Searching crystals that contain tellurium for a chosen density

We have 13 crystals that contain tellurium and want one whose density is 9.555 g/cm³, give or take 0.100 g/cm³. The density is calculated with VASP at the PBEsol level, one crystal at a time. The table below lists the mean atomic mass of each candidate, which is already known.

```
candidate,mean atomic mass (u)
ZrSnTe4 (Cmmm),120.1
MnTl2GeTe4 (I-42m),130.8
Hg3PbTe4 (Pm-3m),164.9
GeSnBi2Te5 (Cm),138.6
Sn2Pb2Te3Se (C2/m),139.2
ZnAl2Te4 (P-42m),90.0
CrTlTe2 (P4/mmm),127.9
Li2GeTeO6 (R3),31.0
Mg4Te2SeS (P1),57.9
Cu3SbTe4 (Pm-3m),102.8
Mg4Cd4Te5Se3 (Pm),88.9
AlGaCu2Te4 (I-4),91.8
MgAg2SiTe4 (Aem2),97.3
```

We can use earlier results for crystals that contain tellurium here: those with a higher mean atomic mass mostly have a higher density, so this guides the choice.

1. We begin with Mg4Cd4Te5Se3, which gives a density of 4.734 g/cm³.
2. We are below the target, so we go to Hg3PbTe4, whose mean atomic mass is higher at 164.9 u. This gives 9.531 g/cm³.

This is close enough, so this crystal is our answer after two runs.